Among 9 films with (010) faces, we look for one whose minimum direct gap comes to 0.666 eV, with a tolerance of 0.050 eV. We compute the minimum direct gap candidate by candidate, using LDA in GPAW. Each candidate's mean nearest-neighbour distance is known from earlier calculations. The values are as follows.

| candidate | crystal structure | film | mean nearest-neighbour distance (Å) |
|---|---|---|---|
| Bi3SbTe5Se(010) | Cm | 8.6 Å | 2.8172 |
| GaAlAs2(010) | Cm | 7.9 Å | 2.4104 |
| Pt2TeSeS2(010) | Cm | 3.8 Å | 2.2592 |
| Ga2Te3(010) | Cc | 14.2 Å | 2.5641 |
| ZrHfO4(010) | Pmmn | 3.5 Å | 1.9608 |
| GeSe2(010) | Fdd2 | 15.5 Å | 2.3642 |
| AlIn3As4(010) | Cm | 10.5 Å | 2.5128 |
| Bi3SbTe4S2(010) | Cm | 8.5 Å | 2.7071 |
| Sc2GeTe3Se(010) | Imm2 | 8.6 Å | 2.6696 |

The choice follows a trend from earlier results. In films with (010) faces, the minimum direct gap is mostly smaller when the mean nearest-neighbour distance is larger.

The first candidate is ZrHfO4(010), and its minimum direct gap is 3.725 eV.

Because the result is too high, we move to a larger mean nearest-neighbour distance and choose Sc2GeTe3Se(010) (2.6696 Å). Its result is 0.640 eV.

The result falls within the tolerance, so this is the crystal the search is after.